It is to be determined at which biaxial strain in the (001) plane a minimum direct gap of 1.94 eV ± 0.01 eV is obtained for RbKAu2O4 (Amm2). PBE+rVV10L calculations are run in VASP for this. Prior to these calculations, the structures were relaxed with PBEsol. Only the settings -3, -2, -1 and 0 % can be used for the runs.

The first run is made at 0 %, and 1.85 eV is obtained. Too low a value was returned by the first run, made at an extreme setting. This left settings on a single side, of which -1 % was taken next. It gave 1.90 eV. The linear estimate from the last two runs is about -1.8 %. At -2 %, the closest setting available, 1.94 eV is obtained. Since the tolerance is satisfied, the search stops at this point, after three runs.

The runs are summarised below in the order in which they were made.

```
strain (%)	minimum direct gap (eV)
0	1.85
-1	1.90
-2	1.94
```